This entry determines the share of Si replaced by Ge at which SiO2 (P1) attains a lattice parameter a of 5.0673 Å, within a tolerance of 0.0100 Å. The calculations use MACE-MPA-0 and were run in MACE. It should be understood that results can be obtained solely at 0, 25, 50, 75 and 100 %.

The initial run is made at 75 %. It gives 5.1337 Å. The result lies above the target. To establish which way to move, a second run is made at 25 %, yielding 5.0157 Å. A straight line through the last two runs reaches the target at about 47 %. The nearest available setting is 50 %, which gives 5.0717 Å. It agrees with the target of 5.0673 Å within the tolerance, which concludes the search.

The following table gives all runs in the order in which they were made.

| share replaced (%) | a (Å) |
|---|---|
| 75 | 5.1337 |
| 25 | 5.0157 |
| 50 | 5.0717 |